### A search among crystals of three elements for a wanted value of maximum zone-centre phonon frequency without LO shift

Among 9 crystals of three elements, I looked for one with a maximum zone-centre phonon frequency without LO shift of 962 cm⁻¹ (within 30 cm⁻¹), calculating candidates one by one with PBE in ABINIT. For guidance, the table gives the known mean atomic mass of every candidate.

```
candidate,mean atomic mass (u)
ScTaO4 (Cmmm),48
ZnHgS2 (P3m1),83
YTaO4 (Cmmm),56
CaHI (P6_3/mmc),56
CaHCl (P6_3/mmc),26
CaCN2 (R-3m),20
K5AuSb2 (R-3m),79
Ca3SbAs (Pmm2),63
CaHBr (P6_3/mmc),40
```

For crystals of three elements, previous results indicate that the mean atomic mass and the maximum zone-centre phonon frequency without LO shift tend to move in opposite directions: where the mean atomic mass is higher, the maximum zone-centre phonon frequency without LO shift is mostly lower. This informs the order of candidates. The first candidate is ZnHgS2, with a calculated maximum zone-centre phonon frequency without LO shift of 307 cm⁻¹. The value is too low. Moving to a lower mean atomic mass, the next candidate was YTaO4, with 56 u, and it gave 783 cm⁻¹. A linear estimate from the last two results points to a mean atomic mass near 46 u. The closest remaining candidate is ScTaO4, at 48 u, which gives 792 cm⁻¹. Too low, so CaHBr was next, as its mean atomic mass of 40 u is lower. The result was 948 cm⁻¹. This is the crystal in question, and the search ends after four runs.